## Work function of films with (0001) faces and selection of a candidate

The aim is to identify which of 13 films with (0001) faces has a work function of 4.79 eV, within 0.09 eV. The work function is calculated for one candidate at a time with PBE in GPAW 26.7.0. The following values of mean nearest-neighbour distance were taken from earlier calculations on the candidates.

```json
[
  {"candidate": "Cu(0001)", "crystal structure": "hcp", "film": "12.6 Å", "mean nearest-neighbour distance (Å)": 2.5666},
  {"candidate": "InPb(0001)", "crystal structure": "–", "film": "12 Å, In at the surface", "mean nearest-neighbour distance (Å)": 3.5096},
  {"candidate": "In2AgAu(0001)", "crystal structure": "–", "film": "7 Å, In at the surface", "mean nearest-neighbour distance (Å)": 2.9254},
  {"candidate": "Ir(0001)", "crystal structure": "hcp", "film": "6.7 Å", "mean nearest-neighbour distance (Å)": 2.7036},
  {"candidate": "Sc2Hf3Ta3(0001)", "crystal structure": "–", "film": "10 Å, Ta at the surface", "mean nearest-neighbour distance (Å)": 2.8863},
  {"candidate": "Li3Al2(0001)", "crystal structure": "R-3m", "film": "4.7 Å", "mean nearest-neighbour distance (Å)": 2.6597},
  {"candidate": "Ni(0001)", "crystal structure": "hcp", "film": "8.2 Å", "mean nearest-neighbour distance (Å)": 2.4726},
  {"candidate": "K(0001)", "crystal structure": "–", "film": "8 Å, K at the surface", "mean nearest-neighbour distance (Å)": 4.6749},
  {"candidate": "NbSi2(0001)", "crystal structure": "P6_422", "film": "8.8 Å", "mean nearest-neighbour distance (Å)": 2.5810},
  {"candidate": "Co2Ru(0001)", "crystal structure": "CdI2 type", "film": "12.5 Å", "mean nearest-neighbour distance (Å)": 2.5099},
  {"candidate": "Nb3Te4(0001)", "crystal structure": "P6_3/m", "film": "9.1 Å", "mean nearest-neighbour distance (Å)": 2.7407},
  {"candidate": "Ag3Ge2(0001)", "crystal structure": "–", "film": "12 Å, Ge at the surface", "mean nearest-neighbour distance (Å)": 2.8952},
  {"candidate": "GePb(0001)", "crystal structure": "–", "film": "12 Å, Ge at the surface", "mean nearest-neighbour distance (Å)": 3.1131}
]
```

In earlier results for films with (0001) faces, the mean nearest-neighbour distance and the work function mostly move in opposite directions: a larger mean nearest-neighbour distance goes with a smaller work function. This trend is used in selecting the next candidate. Starting with Li3Al2(0001), a value of 2.78 eV was obtained. To bring the value up, the next pick had a smaller mean nearest-neighbour distance. It was Ni(0001), whose mean nearest-neighbour distance was 2.4726 Å, and the result was 5.10 eV. A linear estimate from the last two points places the target near a mean nearest-neighbour distance of 2.4976 Å. The closest remaining candidate is Co2Ru(0001), at 2.5099 Å, which yielded 4.96 eV. To bring the value down, the search moved to a larger mean nearest-neighbour distance: NbSi2(0001), with 2.5810 Å, gave 4.00 eV. Being below the target, the result points to a smaller mean nearest-neighbour distance. For Cu(0001) (mean nearest-neighbour distance 2.5666 Å), the calculation gave 4.75 eV. The target of 4.79 eV is thereby met within the tolerance, and this crystal is identified as the one sought.